## Searching crystals of three elements for a target band gap

We want to find, among 8 crystals of three elements, one with a band gap of 0.6 eV, give or take 0.1 eV. Candidates are calculated one after another with PBEsol in Quantum ESPRESSO. For the structures, we used geometries relaxed with PBE.

The mean atomic mass of all candidates is already available, as shown in the following table.

| candidate | structure | mean atomic mass (u) |
|---|---|---|
| TaWO4 | Cmmm | 71 |
| HfSi4C5 | P3m1 | 35 |
| TiTaRu2 | Heusler | 108 |
| Pd2SiGe | Pmn2_1 | 78 |
| YAlO3 | cubic perovskite | 33 |
| NbBiO4 | P-4m2 | 61 |
| ZrTiN2 | Pmmn | 42 |
| CaBe3O4 | Amm2 | 16 |

For crystals of three elements, previous results suggest that the band gap is usually smaller when the mean atomic mass is higher. This steers the search.

The first candidate is CaBe3O4, and its band gap comes out as 3.7 eV. This is above the target, so we move to a crystal with a higher mean atomic mass, namely Pd2SiGe (78 u), which gives 0.0 eV. The linear estimate from the last two results is a mean atomic mass of about 68 u. The closest remaining candidate is TaWO4, at 71 u, which gives 0.0 eV. The value falls short of the target, which points to a lower mean atomic mass. The next candidate is NbBiO4, with 61 u, giving 0.5 eV. This is the crystal we were looking for, so the search ends here.